At which biaxial strain in the (001) plane does the volume per atom of Si3GeO8 (Cmmm) reach 8.173 Å³, within 0.040 Å³? Calculations with PBEsol in VASP 6.6.1 answer this. Runs are possible only at -1.5, 0, +1.5 and +3 %.

First run: 0 %, giving 8.239 Å³.

So far the result is too high. Because stretching a crystal usually gives it more volume, the search turns to -1.5 %. The run there gives 8.060 Å³. Closest to the target of 8.173 Å³ is 0 %, at 8.239 Å³, but it still lies outside the tolerance, as does the other neighbouring setting. The two settings, -1.5 % and 0 %, bracket the target. A straight line between their results meets it at about -0.6 %.